Goal: the strain along [110] under uniaxial stress at which BaO2 (I4/mmm) has a transverse strain of 0.180 %, within 0.030 %. Calculations with PBEsol in Quantum ESPRESSO. The settings are limited to -1.5, -0.75, +0.75 and +1.5 %.

Start at +1.5 %, giving −0.333 %. So far the value is too low. It is known that a crystal that is stretched in one direction usually shrinks across it, so the next run uses +0.75 % and gives −0.169 %. A straight line through the last two results points to about −0.85 %. −0.75 % is the nearest setting and gives 0.179 %. This meets the target: −0.75 %, with 0.179 %, after three runs.